Finding the biaxial strain in the (001) plane that gives YSc4N5 (C2/m) a desired density

For YSc4N5 (C2/m), the biaxial strain in the (001) plane is sought at which its density comes to 4.62 g/cm³, within 0.01 g/cm³, by means of PBEsol calculations performed with VASP. Calculations are available only at -2, -1, 0, +1 and +2 %, so the answer can be given only in terms of these settings.

The first run, at 0 %, gives 4.76 g/cm³. It is established that stretching a crystal usually lowers its density. As the value found up to this point is too high, the search continued at +1 %, where the calculation gave 4.69 g/cm³. From a straight line through the last two results, the target should be reached at about +2.0 %, and the run at the nearest available setting, +2 %, yields 4.62 g/cm³. This falls within the tolerance around the target of 4.62 g/cm³, so the search closes after three runs.